This section determines, by PET-OMAD-S calculations in UPET 0.3.1, the strain along [010] under uniaxial stress for which the volume per atom of TaVN2 (Imm2) is 9.520 Å³, within 0.010 Å³. Runs are restricted to the settings -4.5, -3, -1.5 and 0 %.

A first calculation at 0 % gives a value of 9.600 Å³. At this stage the result was too high. It is known that stretching a crystal usually gives it more volume. Accordingly, the search moved to -3 %, where the calculated value was 9.437 Å³.

Drawing a straight line through the two latest results gives about -1.5 % for the target. The run is made at -1.5 %, the nearest available setting, and yields 9.520 Å³. This satisfies the tolerance. In total the search comprised three runs.